Finding the biaxial strain in the (001) plane at which Si8GeC7 (Pm) has the desired volume per atom

This search concerns Si8GeC7 (Pm): which biaxial strain in the (001) plane brings its volume per atom to 11.30 Å³, within 0.02 Å³? Each run is a calculation with PET-OMAD-S in UPET. Calculations are possible at -1, -0.5, 0, +0.5 and +1 % and at no other settings.

The search begins at +0.5 %, with a result of 11.48 Å³. The value obtained is too high. Physically, stretching a crystal usually gives it more volume. The search accordingly proceeds to 0 %, with a result of 11.38 Å³. From a straight line through the last two points, about -0.40 % is expected to meet the target. The nearest setting is -0.5 %, and it gives 11.29 Å³. The target is 11.30 Å³, and this result falls within the tolerance. The search ends after three runs.